### Which biaxial strain in the (001) plane gives CsO2 (I4/mmm) the desired density

We seek the biaxial strain in the (001) plane that brings the density of CsO2 (I4/mmm) to 3.96 g/cm³. The tolerance is 0.01 g/cm³. Calculations use r2SCAN in the unnamed plane-wave code. Calculations are available only at -2, -1, 0, +1 and +2 %.

We start at -2 %. This gives 4.11 g/cm³. So far the value is too high. The next setting is 0 %, chosen because stretching a crystal usually lowers its density. It gives 3.96 g/cm³. This value is close enough to 3.96 g/cm³. The search is complete after two runs.